We look for the biaxial strain in the (0001) plane that brings the in-plane stress of AlGaO3 (R3m) to -1.6 GPa, allowing a tolerance of 0.2 GPa. The calculations use PBE+D3(BJ) in VASP. Calculations are available only at -1, -0.5, +0.5 and +1 %, so the answer has to be one of these settings.

The first run, at +0.5 %, gives 1.1 GPa. Because more stretching needs more tensile stress and the current value is too high, the search moves to -0.5 %. The result there is -1.5 GPa. This lies within the tolerance, so -1.6 GPa counts as reached after two runs in total.